Strain along [111] under uniaxial stress required for a given minimum direct gap of GaIn3P4 (P-43m)

Question: at which strain along [111] under uniaxial stress does the minimum direct gap of GaIn3P4 (P-43m) reach 1.64 eV, within 0.01 eV? Calculations with GLLB-SC in GPAW 26.7.0 are used to answer it. Before these calculations, all structures had been relaxed with PBEsol. Runs are possible only at the following settings: -3, -2, -1 and 0 %.

The search starts at 0 %, which gives 1.71 eV. Because the starting setting lies at the edge of the range and its result is too high, the remaining settings all lie on one side. Of these, −2 % is run next and yields 1.63 eV. That lies within the tolerance, so no further run is needed. Total: two runs. Between the runs, the interpolated setting for exactly 1.64 eV is about −1.75 %.